# Which of the crystals that contain sulfur has the wanted minimum direct gap

Among 12 crystals that contain sulfur, we looked for one with a minimum direct gap of 1.85 eV, within 0.10 eV. The minimum direct gap was calculated with SCAN in GPAW 26.7.0, candidate by candidate. The geometries came from an earlier relaxation with PBE.

The mean atomic mass did not need calculating. It was known for all candidates, as follows.

```
candidate	mean atomic mass (u)
CdSO4 (Pmn2_1)	34.74
Sc3CuTe2S3 (P-62m)	61.09
Mg3CdSe2S2 (P3m1)	50.92
MgCdSeS (P3m1)	61.94
ZnCdSeS (P3m1)	72.21
Cs2Rb2Se3S3 (Cm)	76.98
PbSO4 (Pmn2_1)	50.54
AlInCu2S4 (I-4)	49.64
SnPb2SeS2 (Cm)	112.70
ZnCd3Se2S2 (P3m1)	78.08
Pb2SeS (P4/mmm)	131.36
KBiS2 (R-3m)	78.05
```

Among crystals that contain sulfur, a higher mean atomic mass had mostly gone with a smaller minimum direct gap in earlier results. We used this to choose.

A first calculation on Cs2Rb2Se3S3 gave a minimum direct gap of 1.33 eV. This was too low. We picked MgCdSeS, with a lower mean atomic mass of 61.94 u. The result was 1.80 eV. The crystal matched the target. We stopped here.